## Screening crystals that contain oxygen for a given value of effective hole mass

The effective hole mass of 12 crystals that contain oxygen is calculated one by one with PBE+D3 in CP2K until one comes within 0.06 mₑ of 0.54 mₑ. Before these calculations, the structures were relaxed with PBEsol. For each candidate, the band gap is already known from earlier calculations and is given below.

```
candidate          band gap (eV)
AlGaIn2O6 (P-6m2)            1.9
MgCdO2 (P-4m2)               1.0
MgZn4O5 (Cm)                 1.1
MgZn3CdO5 (Cm)               0.7
LaAl2BiO6 (R3)               3.0
SiCO4 (C222_1)               6.5
Si3SnO8 (R3m)                3.2
La4AlGa3O12 (R-3)            4.2
Na2GeO3 (Cmc2_1)             3.1
SiGe2SnO8 (Pm)               1.6
Si2P2O (Cmc2_1)              1.4
Mg5Zn2O7 (C2/m)              2.7
```

The search is guided by earlier results for crystals that contain oxygen, in which those with a larger band gap mostly also have a larger effective hole mass. The search starts with La4AlGa3O12, which gives an effective hole mass of 1.71 mₑ. The result is too high. Turning to a smaller band gap, the next candidate is AlGaIn2O6 (1.9 eV), which gives 1.84 mₑ. For AlGaIn2O6, the value moved away from the target. The band gap is evidently not the only factor, and the search continues. With the value too high, a candidate with a smaller band gap follows. MgZn3CdO5, whose band gap is 0.7 eV, gives 0.45 mₑ. According to a straight line through the last two results, a band gap of about 0.8 eV should meet the target. The closest of the remaining crystals is MgCdO2, with 1.0 eV, which gives 0.59 mₑ. This crystal is the one that was looked for, and the search ends after four runs.